The search is for a crystal among 9 crystals that contain zirconium whose formation energy is -0.7050 eV/atom within 0.1000 eV/atom. Calculations with r2SCAN in VASP are done for one candidate at a time. For each candidate, mean nearest-neighbour distance is already known from earlier calculations and is listed here:

```
candidate,structure,mean nearest-neighbour distance (Å)
ZrHfSiC,R3m,2.418
ZrAg5Sn2,Pmm2,2.927
Zr2Ag,I4/mmm,3.024
ZrMoN2,R-3m,2.228
BaSrZrSnO6,I-4,2.203
Zr5AlSn3,P6_3/mcm,2.880
ZrHfSe4,P-4m2,2.662
ZrSi2GeO8,P3,1.653
ZrHfSnO6,P3m1,2.185
```

Since earlier results for crystals that contain zirconium show that a higher formation energy is mostly found together with a larger mean nearest-neighbour distance, the candidates were chosen accordingly.

A first calculation for ZrSi2GeO8 yields -2.7902 eV/atom. To bring the result up, ZrHfSiC was tried, having a larger mean nearest-neighbour distance of 2.418 Å. It gives -0.8116 eV/atom. Too low a value is obtained, so the search moves to a larger mean nearest-neighbour distance. ZrHfSe4, at 2.662 Å, gives -1.2463 eV/atom. With ZrHfSe4, the value moved away from the target, which the rule of thumb did not predict. Mean nearest-neighbour distance therefore does not account for everything, and more candidates are tried. As the result is below the target, Zr5AlSn3 was chosen next for its larger mean nearest-neighbour distance (2.880 Å). This gives -0.6645 eV/atom. With the target of -0.7050 eV/atom matched within tolerance, the search ends at this crystal after four runs.